# A set cohesive energy sought among crystals of three elements

Task: find which of 16 crystals of three elements had a cohesive energy of 4.38 eV/atom, within 0.10 eV/atom. The cohesive energy was calculated with PBEsol in VASP, one candidate at a time. Structures used here came from an earlier relaxation with HSE06.

The mean atomic mass of each candidate was already known:

```
candidate,structure,mean atomic mass (u)
B2AsP,Cm,31.9
MgCdS2,P3m1,50.2
AlAgO2,R-3m,41.7
AlCuS2,R-3m,38.7
CaCu2S2,P-3m1,46.3
AlCuO2,R-3m,30.6
Ga2SbP,P-4m2,73.0
GeSiC2,P-4m2,31.2
BaSrO4,Cmmm,48.2
MgGeO3,R-3,29.0
BeGeN2,I-42d,27.4
BePbN2,I-42d,61.1
ZnCN2,R-3m,26.4
Si6GeC5,P31m,25.1
SrCaO2,P4/mmm,39.9
SrMgO2,P4/mmm,36.0
```

Among crystals of three elements, a higher mean atomic mass had mostly gone with a lower cohesive energy in earlier results. The search was steered by this.

1. First candidate: AlCuO2. Its cohesive energy came out as 5.78 eV/atom.
2. Too high, so a crystal with a higher mean atomic mass was taken next: MgCdS2 (mean atomic mass 50.2 u). It gave 3.43 eV/atom.
3. Fitting a straight line to the last two results pointed to a mean atomic mass of about 42.3 u. Next was AlAgO2, with 41.7 u, the nearest available. Result: 5.44 eV/atom.
4. From a straight line through the last two points, the target lay at a mean atomic mass of about 46.2 u. CaCu2S2, at 46.3 u, was the closest match left, and it gave 4.38 eV/atom.

Its result lay within the tolerance, so this was the crystal looked for. The search ended after four runs.